Calculations with r2SCAN, run in VASP, are used to find the biaxial strain in the (001) plane that gives YIn2N3 (C2/c) a band gap of 1.655 eV within 0.020 eV. Only the settings -4.5, -3, -1.5 and 0 % are available for runs.

Starting at 0 %, the result is 1.333 eV.

The first value, obtained at the extreme setting, falls short of the target. Only one side is left open, and the next run, with −1.5 %, gives 1.480 eV.

By a linear estimate from the last two runs, the target lies near −3.3 %. The closest available setting, −3 %, gives 1.579 eV.

The last two runs, joined by a straight line, point to about −4.2 %. At −4.5 %, the nearest setting available, the result is 1.647 eV.

This value meets the tolerance, and no further runs are needed.